# Finding a target effective electron mass among crystals that contain arsenic

Among 12 crystals that contain arsenic, the search looks for one with an effective electron mass of 0.14 mₑ (within 0.02 mₑ). Each candidate is calculated separately with r2SCAN+D3(BJ)-ATM in the unnamed code.

Earlier calculations give the band gap for every candidate, as shown in the following table.

```
candidate	structure	band gap (eV)
AsPO4	Cmcm	1.628
Al5SbAs4	Imm2	1.210
CaInAsO	P6_3mc	1.336
As4S3O3	C2	2.441
Ag2AsPN4	I-4	1.696
Zn3Ga3SbAs2S3	Cm	1.105
Ga5SbAs4	Imm2	0.598
In7AsP6	Cm	0.923
Zn3Ga3Sb2AsS3	Cm	0.663
Ca2AsH3O6	P-62m	1.559
In4AsP3	P3m1	0.806
SrCa2As2	P-3m1	1.889
```

Among crystals that contain arsenic, earlier results suggest that a larger band gap mostly goes with a larger effective electron mass. The search uses this to choose the next candidate.

1. For the first candidate, AsPO4, the calculation gives 0.58 mₑ.
2. Too high, so the next choice is Ga5SbAs4, whose band gap is smaller (0.598 eV). The result is 0.05 mₑ.
3. Drawing a straight line through the last two points gives a band gap of roughly 0.773 eV for the target, and the nearest remaining candidate, In4AsP3 (0.806 eV), yields 0.07 mₑ.
4. By a linear estimate from the last two results, the target corresponds to a band gap near 1.534 eV. The closest remaining candidate is Ca2AsH3O6 (1.559 eV), which yields 0.58 mₑ.
5. A linear estimate from the last two results places the target near a band gap of 0.909 eV. The closest remaining candidate is In7AsP6, at 0.923 eV. It gives 0.07 mₑ.
6. A linear estimate from the last two results places the target near a band gap of 1.010 eV. The closest remaining candidate is Zn3Ga3SbAs2S3, at 1.105 eV. It gives 0.15 mₑ.

This is the crystal that was looked for, found after six runs.